The aim is to determine the biaxial strain in the (0001) plane at which the density of AlGa4P5 (R3m) reaches 3.63 g/cm³ to within 0.01 g/cm³. The question is addressed through calculations with r2SCAN in VASP 6.6.1. Runs were possible at 0, +0.8, +1.6 and +2.4 % only, and the discussion below is confined to these settings.

The search begins at 0 %, where the result is 3.77 g/cm³.

At +0.8 %, the calculation gives 3.73 g/cm³. This setting was selected because the preceding value was too high and because stretching a crystal usually lowers its density.

From the last two runs, a linear estimate gives about +2.80 %. Of the available settings, +2.4 % lies closest, and it yields 3.64 g/cm³.

This is sufficiently close to the target value of 3.63 g/cm³, and the search ends here.